# The lattice parameter c of Ba2LaTaO6 (C2/m) as a function of pressure

Calculations with r2SCAN+D3(BJ)+SOC, run in the unnamed plane-wave code, are used to locate the pressure at which the lattice parameter c of Ba2LaTaO6 (C2/m) comes to 6.1054 Å, with a tolerance of 0.0040 Å. Calculations are available at 0, 2.5, 5 and 10 GPa and at no other settings.

The first run, at 0 GPa, gives 6.1547 Å. The value so far is too high. Since pressure usually shortens the lattice parameters, the next setting is 5 GPa, which gives 6.1063 Å. The target of 6.1054 Å is thereby met within the tolerance, after two runs in all.